# Search over biaxial strain in the (001) plane for a chosen band gap of ZrSiGe2O8 (Cmmm)

For ZrSiGe2O8 (Cmmm), the biaxial strain in the (001) plane that gives a band gap of 2.105 eV, within 0.005 eV, is sought with PBEsol calculations in VASP. Only the settings -1.6, -0.8, 0, +0.8 and +1.6 % are available for runs.

The first run, at 0 %, gives 2.131 eV. That is too high, and one run does not show which way to go. A second run at -1.6 % gives 2.185 eV. A straight line through the last two runs reaches the target at about +0.77 %. The nearest available setting, +0.8 %, gives 2.104 eV. That meets the target of 2.105 eV within tolerance. The search stops here, after three runs.